Calculations with PBEsol, performed in GPAW, are used to find the strain along [001] under uniaxial stress that brings the minimum direct gap of LaTiAlSnO6 (F-43m) to 1.81 eV within 0.02 eV. Only the settings -3.6, -2.4, -1.2 and 0 % could be sampled in the runs.

The search is started at 0 %, which yields 2.11 eV. A value that was too high was obtained at the extreme setting used first, so that only one side of the range was left to be searched. The calculation with -2.4 % gave 1.90 eV. The last two runs define a straight line that meets the target near -3.4 %. The closest setting that can be used is -3.6 %, which gives 1.80 eV. Since the deviation from 1.81 eV is within the tolerance, this setting was accepted and the search was terminated after three runs.